Using r2SCAN in VASP 6.6.1, calculate the lattice parameter a of 12 crystals with the Heusler structure one by one until one comes to 6.08 Å within 0.08 Å.

Each candidate's mean atomic mass, known beforehand, is listed below.

| candidate | mean atomic mass (u) |
|---|---|
| FeCo2Pt | 92.2 |
| RuWGe2 | 107.5 |
| Ni2OsSi | 83.9 |
| LiErHg2 | 143.8 |
| NaSrIn2 | 85.1 |
| TiZnNi2 | 57.7 |
| Ru2SiAs | 76.3 |
| Dy2NiIr | 144.0 |
| SrTlHg2 | 173.3 |
| TiVRu2 | 75.2 |
| Li2CdSn | 61.2 |
| LiNi2Si | 38.1 |

Guide for the search: among crystals with the Heusler structure, the mean atomic mass and the lattice parameter a have mostly risen together in earlier results, a higher mean atomic mass going with a larger lattice parameter a.

1. Began with Ni2OsSi and got 5.73 Å.
2. That is below the target. Moved to a higher mean atomic mass with FeCo2Pt, at 92.2 u. Result: 5.87 Å.
3. Linear estimate from the last two results: target near a mean atomic mass of 104.7 u. Closest remaining candidate is RuWGe2 (107.5 u). Result: 6.14 Å.

This crystal meets the target of 6.08 Å. Search ended after three runs.